We sought the thickness of a film with (11-20) faces at which the density of states near the Fermi level of TaN (WC type) reaches 0.55 states/eV per atom, within 0.01 states/eV per atom. The density of states near the Fermi level was calculated with PBE in VASP. Only 4.4, 5.8, 7.3 and 8.7 Å are available as settings for the runs.

The first run, at 5.8 Å, gives 0.60 states/eV per atom. Too high. The next run, at 8.7 Å, shows which way to go: it gives 0.53 states/eV per atom.

The target lies between the results at 5.8 Å and 8.7 Å. The next run is at 7.3 Å, between the two. It gives 0.55 states/eV per atom. This meets the target within the tolerance. The search required three runs.